### Finding the biaxial strain in the (001) plane that gives TaRu (P4/mmm) a desired in-plane stress

This section seeks the biaxial strain in the (001) plane at which TaRu (P4/mmm) attains an in-plane stress of 6.09 GPa, to within 0.60 GPa, using LDA as implemented in Quantum ESPRESSO. Calculations are available only at -2, -1, +1 and +2 %, so the answer can be given only in terms of these settings.

Starting at -2 %, the first run returns -6.34 GPa. The present value is too low. Given that more stretching needs more tensile stress, the appropriate step is towards -1 %, and the run at that setting returned -3.21 GPa. A linear estimate from the two latest runs gives about +2.0 % for the target, and the nearest available setting, +2 %, produces 6.20 GPa. The run at +2 %, with 6.20 GPa, meets the target of 6.09 GPa, and the search ends after three runs.